The minimum direct gap of SiC (zinc blende) as a function of thickness of a hydrogen-capped film with (110) faces

This section locates, by PBE0@PBE calculations in GPAW 26.7.0, the thickness of a hydrogen-capped film with (110) faces for which the minimum direct gap of SiC (zinc blende) equals 3.81 eV within 0.05 eV. The crystal structures had been relaxed with PBEsol before these calculations. Calculations are available only at 4.6, 6.2, 7.7 and 9.2 Å.

The calculation at 6.2 Å, the starting point, gives 4.08 eV.

The value is too high. One run cannot indicate the direction, so we add a second run at 7.7 Å, which gives 3.79 eV.

This value falls within the tolerance, and no further runs are needed.